The task: find, among 8 crystals of space group P4/mmm that contain fluorine, a crystal whose elastic constant C33 equals 46.25 GPa to within 3.00 GPa. SevenNet-0 calculations in SevenNet handle one candidate at a time.

The table below lists the mean nearest-neighbour distance for each candidate, taken from earlier calculations.

```
candidate  mean nearest-neighbour distance (Å)
LiAgF2                                   2.322
Sr2SbF                                   2.811
YHF2                                     2.180
SrCaF4                                   2.441
Cs2SnPbF6                                2.608
Ca2SbF                                   2.653
Tl2BrF                                   3.144
Pb2SbF                                   2.797
```

Among crystals of space group P4/mmm that contain fluorine, a larger mean nearest-neighbour distance mostly goes with a lower elastic constant C33, according to earlier results. This guides our choice of candidates. The first candidate is SrCaF4, and its elastic constant C33 comes out as 135.39 GPa. We need a larger mean nearest-neighbour distance and take Tl2BrF, with 3.144 Å. It returns 44.31 GPa. That matches the target 46.25 GPa within the tolerance, and the search stops at this crystal after two runs.